# Finding the biaxial strain in the (001) plane that gives HfTiSi2O8 (I-4m2) a chosen band gap

Using PBE in VASP, I searched for the biaxial strain in the (001) plane at which HfTiSi2O8 (I-4m2) has a band gap of 2.588 eV, with a tolerance of 0.020 eV. In practice, runs were possible at the following settings and no others: -2.4, -1.2, 0, +1.2 and +2.4 %.

The search began with a run at 0 %, giving 2.508 eV. This is too low. One result is not enough to tell which way to move, so a second run was done at +1.2 %, and it gives 2.429 eV.

A linear estimate from the last two runs puts the target at roughly −1.2 %, so the next run was at −1.2 %, the closest setting available. It gives 2.588 eV. This is within the tolerance, so the search ended here.